# Finding the pressure that gives ScB2 (P6/mmm) a chosen lattice parameter a

We want to know at which pressure the lattice parameter a of ScB2 (P6/mmm) comes to 3.116 Å, allowing a deviation of 0.003 Å. Calculations with r2SCAN in GPAW give the answer. Keep in mind that the settings are fixed in advance. Only 0, 3, 6 and 12 GPa can be used.

A first calculation at 3 GPa yields 3.127 Å. At this point the value is too high. It is known that pressure usually shortens the lattice parameters, so the search moves to 6 GPa. The result there is 3.114 Å. This is within the tolerance, so the search ends after two runs. An interpolation between the runs places the exact value of 3.116 Å near 5.54 GPa.